Which of 11 crystals of space group R3m that contain sulfur has a volume per atom of 28.00 Å³, within 0.30 Å³? To find out, I calculated the volume per atom for one candidate at a time. I used PBE in VASP 6.6.1.

The following table gives the mean atomic mass of each candidate, which is already known.

| candidate | mean atomic mass (u) |
|---|---|
| Mg3PbS4 | 51 |
| EuCdTeS | 106 |
| KBS2 | 29 |
| MgHg3SeS3 | 100 |
| Mg2Zn3S5 | 41 |
| AgSbS2 | 73 |
| NaSbSeS | 64 |
| CuPb4Se4S4 | 103 |
| CuBiS2 | 84 |
| Cd5Te2Se2S | 101 |
| PbSnS3 | 84 |

The choice of candidate follows earlier results. For crystals of space group R3m that contain sulfur, the mean atomic mass and the volume per atom mostly rise together. I started with CuBiS2. The calculation gives 24.11 Å³. This result is too low. So the next candidate should have a higher mean atomic mass. I chose EuCdTeS, with a mean atomic mass of 106 u. It gives 27.89 Å³. The result lies within the tolerance. This crystal is the answer, found after two runs.